Locating a given volume per atom among crystals that contain rubidium

The aim was to find which of 17 crystals that contain rubidium had a volume per atom of 46.82 Å³, within 2.00 Å³. The volume per atom was calculated with PBE in the unnamed code for one candidate at a time. The candidates are listed below together with their mean atomic mass, which was known in advance.

| candidate | structure | mean atomic mass (u) |
|---|---|---|
| RbPd4N3 | P4mm | 69 |
| RbBaSi2 | P6/mmm | 70 |
| Rb2Sb | Pn-3m | 98 |
| RbBa | WC type | 111 |
| RbAg2SnSe4 | I-42m | 92 |
| RbTlS | Immm | 107 |
| RbH2 | R-3m | 29 |
| Rb3Zn | I4/mmm | 80 |
| RbFe2As2 | I4/mmm | 69 |
| RbGeF3 | cubic perovskite | 43 |
| RbAl4H5 | I4/mmm | 20 |
| RbAl2 | P6_3/mmc | 46 |
| RbSi8 | Cmmm | 34 |
| RbGeN | P4/mmm | 57 |
| RbGe4 | Cmmm | 75 |
| RbH | rock salt | 43 |
| RbSi2 | CdI2 type | 47 |

Among crystals that contain rubidium, a higher mean atomic mass had been found mostly to go with a larger volume per atom in earlier results. The search made use of this trend.

RbAg2SnSe4 was calculated first, and its volume per atom was found to be 29.34 Å³.

The value lay below the target, so the search moved to a higher mean atomic mass. For RbTlS, with 107 u, the calculation gave 46.16 Å³.

This crystal satisfied the requirement of 46.82 Å³, and the search closed after two runs.